For BiSb3Te4Se2 (single layer), find the strain along the line at right angles to a shortest lattice vector under uniaxial stress that gives an ionisation energy of 5.261 eV, within 0.004 eV. Method HSE06, program VASP 6.6.1. The input structures are PBEsol relaxed structures. Runs are possible only at -0.8, 0, +0.8 and +1.6 %.

The first setting, 0 %, gives 5.207 eV. Too low. A second run at −0.8 % shows which way to go. It gives 5.172 eV. By a linear estimate the target lies at about +1.23 %. Next run at +1.6 %, the nearest setting: 5.270 eV. Target between 0 % and +1.6 %, so a run at +0.8 %: 5.261 eV. The target of 5.261 eV is met within tolerance, so the search stops here.

The runs described above are listed below in the order they were made.

```json
[
  {"strain (%)": 0, "ionisation energy (eV)": 5.207},
  {"strain (%)": -0.8, "ionisation energy (eV)": 5.172},
  {"strain (%)": 1.6, "ionisation energy (eV)": 5.270},
  {"strain (%)": 0.8, "ionisation energy (eV)": 5.261}
]
```